Here, 8 crystals of three elements are candidates, and the task is to find one whose bulk modulus is 69.99 GPa, within 7.00 GPa. Bulk modulus is calculated for each in turn with PET-OMat-S in UPET. Values of the volume per atom from earlier calculations are collected below for all candidates.

```
candidate,structure,volume per atom (Å³)
BaSrCa8,P4/m,45.3
Si6GeC7,R3m,10.7
Fe5Pd3Rh2,P4/mmm,13.6
Si4GeC3,P-43m,12.9
ZrTaC,P3m1,15.5
TaW2Mo,C2/m,16.5
La3InSi,Pm-3m,37.2
Al7As6P,Imm2,23.1
```

Earlier results for crystals of three elements show that those with a larger volume per atom mostly have a lower bulk modulus, and this guides the choice. For the first candidate, Si4GeC3, the result is 155.21 GPa. Too high. Next comes Al7As6P, whose volume per atom is larger at 23.1 Å³, and it gives 69.35 GPa. The search is complete, since this crystal's result is within the tolerance.